# Finding the biaxial strain in the (111) plane that gives TiCo4W (F-43m) the wanted density

Problem: at which biaxial strain in the (111) plane does the density of TiCo4W (F-43m) reach 10.331 g/cm³, to within 0.010 g/cm³? We answer this with MACE-MPA-0 calculations in MACE. Keep in mind that calculations are available only at 0, +0.75, +1.5 and +2.25 %, so the answer has to be one of these settings.

The first run, at +1.5 %, gives 10.416 g/cm³. So far the result is too high. Recall that stretching a crystal usually lowers its density. Following that, we try +2.25 % next and obtain 10.330 g/cm³. The result lies within the tolerance, and we are done. Interpolated between the runs we made, the setting for exactly 10.331 g/cm³ is about +2.241 %.